The goal is to find which of 12 crystals that contain niobium has a density of 7.875 g/cm³, within 0.100 g/cm³. The density is calculated with AM05 in VASP, one candidate at a time.

The table below shows the known mean atomic mass of each candidate.

```
candidate,mean atomic mass (u)
Nb2SbC (P6_3/mmc),79.9
NbVCN (P3m1),42.5
HfNb2N3 (P-3m1),67.7
ScNbPb2O6 (Amm2),64.8
NbAlPb2O6 (P4/mmm),63.0
Ti2NbN3 (P-3m1),38.4
NbW (CsCl type),138.4
Nb6GaPt (Pm-3),102.8
Zr2NbN3 (P-3m1),52.9
TaNb2WP4 (Amm2),84.3
Zr2Nb3C2N3 (R3m),52.7
Nb2AsC (P6_3/mmc),68.2
```

The choice of candidate follows earlier results. For crystals that contain niobium, the mean atomic mass and the density mostly rise together. The search begins with HfNb2N3. Its density is 10.506 g/cm³. The last result is above the target. So I looked for a lower mean atomic mass. Ti2NbN3 has a mean atomic mass of 38.4 u and gives 6.533 g/cm³. I drew a straight line through the last two results. It meets the target at a mean atomic mass of roughly 48.3 u. Zr2Nb3C2N3 is nearest to this, with 52.7 u, and gives 7.812 g/cm³. This crystal meets the target. No further candidates need to be checked.